Which biaxial strain in the (11-20) plane brings the Fermi velocity of ZrMoN2 (P-3m1) to 3.360 ×10⁵ m/s? We accept results within 0.006 ×10⁵ m/s. Each run is done with SIESTA 5.4.2 at the PBE level. Runs can be done at 0, +0.5, +1 and +1.5 % and nowhere else. Any answer has to come from one of these settings.

We start at 0 %. The result is 3.487 ×10⁵ m/s. The opening run used one end of the settings. Its value is above what we want. Only the settings on one side can help now. With +1 %, the result is 3.413 ×10⁵ m/s. A linear estimate from the last two points puts the target near +1.72 %. We run +1.5 %, the closest setting. It gives 3.358 ×10⁵ m/s. At +1.5 %, the result of 3.358 ×10⁵ m/s is close enough to 3.360 ×10⁵ m/s. We stop here after three runs.